Using UPET with PET-MAD-S 1.6, runs at several values of the strain along [010] under uniaxial stress are made until the volume per atom of Al6GaInN8 (Pm) is within 0.010 Å³ of 11.142 Å³. Runs are available only at the following settings: -2.4, -1.2, 0, +1.2 and +2.4 %.

The search starts at −2.4 %, which gives 10.988 Å³.

Going to 0 % is the natural next step, because the value is too low and stretching a crystal usually gives it more volume. The run at 0 % gives 11.136 Å³. That falls within the tolerance, which completes the search in two runs.